Here, 8 strontium-doped crystals that contain silicon are candidates for a change in volume per atom of 0.4 %, with a tolerance of 0.1 %. Their changes in volume per atom are calculated singly with r2SCAN, run in VASP 6.6.1, until one fits. Each candidate's distance to the site's neighbours is known from earlier work of this kind and is shown in the following table.

```
candidate	crystal structure	defect	mean distance to neighbours (Å)
CaSi2	R-3m	Sr-doped, cell of 36 atoms	3.155
BaAlSi	P-6m2	Sr-doped, cell of 24 atoms	3.547
LaIrSi3	I4mm	Sr-doped, cell of 25 atoms	3.281
BaPtSi3	I4mm	Sr-doped, cell of 25 atoms	3.341
LaSi2	I4_1/amd	Sr-doped, cell of 30 atoms	3.270
CaPtSi3	I4mm	Sr-doped, cell of 25 atoms	3.277
Sc2Si2O7	C2/m	Sr-doped, cell of 33 atoms	2.527
BaSi2	P4_332	Sr-doped, cell of 24 atoms	3.349
```

Among strontium-doped crystals that contain silicon, previous calculations indicate that a larger distance to the site's neighbours usually goes with a smaller change in volume per atom. This trend informs which candidate to examine next.

The first calculation, for Sr-doped CaSi2, yields 1.0 %. The result exceeds the target, and the search turns to a larger distance to the site's neighbours. The choice is Sr-doped LaSi2, at 3.270 Å, which yields 0.4 %. This crystal is therefore the one sought, and the search ends here.